# Biaxial strain in the (0001) plane required for a given strain normal to the plane of GaIn3AsP3 (R3m)

For GaIn3AsP3 (R3m), the biaxial strain in the (0001) plane is varied until the strain normal to the plane equals -1.41 % within 0.10 %. Each run uses GFN1-xTB in tblite 0.8.0. The available settings are restricted to -2, -1, +1 and +2 %.

The first run, at -2 %, gives 1.52 %. The current value is too high. Since a crystal that is stretched in a plane usually gets thinner across it, the next run moves to -1 %, which gives 0.75 %. A straight line through the two latest results gives about +1.8 %. The nearest setting that can be used is +2 %. It gives -1.46 %. The value is within the tolerance. The search ends.